## Dependence of the lattice parameter c of SiC (wurtzite) on pressure

At which pressure does the lattice parameter c of SiC (wurtzite) reach 4.9633 Å, within 0.0050 Å? PBE calculations in Quantum ESPRESSO are used to find out. Runs are available only at 0, 5, 10 and 15 GPa.

The first run, at 10 GPa, gives 4.9987 Å. The current value is too high, and pressure usually shortens the lattice parameters. This points to 15 GPa as the next setting. It gives 4.9662 Å. The value falls inside the tolerance, and the search ends here.